### Identification of a crystal with a target maximum zone-centre phonon frequency without LO shift among crystals that contain tin

Calculations with PBEsol in VASP are used to search 10 crystals that contain tin for one with a maximum zone-centre phonon frequency without LO shift of 414.6 cm⁻¹, within 20.0 cm⁻¹. Only one candidate is calculated at a time.

Earlier calculations provide the mean nearest-neighbour distance for every candidate, as given in the following table.

```
candidate          structure  mean nearest-neighbour distance (Å)
NbSnO3      cubic perovskite                                 2.18
ZnSnBi2                  R3m                                 2.77
Sn3P4                  P-43m                                 2.54
SrZrSnPbO6             F-43m                                 2.21
Si2Sn                  I-4m2                                 2.49
NaCuSnN2               P-4m2                                 2.24
Mg2GeSnN4                 Pc                                 1.97
Na2AuSn                F-43m                                 3.01
Mg2SiSnO6                 Cm                                 1.84
HfSnO4               P-42_1m                                 2.07
```

Among crystals that contain tin, a larger mean nearest-neighbour distance has mostly been found to go with a lower maximum zone-centre phonon frequency without LO shift. The choice of candidates is guided accordingly. The first candidate is Mg2SiSnO6, and its maximum zone-centre phonon frequency without LO shift is found to be 940.2 cm⁻¹. This is too high, so a crystal with a larger mean nearest-neighbour distance is taken next: Sn3P4, whose mean nearest-neighbour distance is 2.54 Å. It gives 307.3 cm⁻¹. From a linear estimate based on the last two results, the target should be met at a mean nearest-neighbour distance near 2.42 Å. The closest candidate left is Si2Sn, with 2.49 Å, for which 434.3 cm⁻¹ is obtained. The search is concluded here, as this crystal gives the required value.